# Density of Cu3AsS4 (P-43m) as a function of share of S replaced by Se

The aim is to set the share of S replaced by Se so that Cu3AsS4 (P-43m) reaches a density of 5.274 g/cm³, to within 0.060 g/cm³. Calculations with r2SCAN-L in VASP are used for this. The available settings are 0, 25, 50, 75 and 100 %. No others can be run.

At 100 %, the starting point, the value is 5.533 g/cm³. The first setting was the outermost one available. Its value was too high. So the remaining choices all lie on one side. We try 75 % next and obtain 5.279 g/cm³. This is within the tolerance, so the search ends.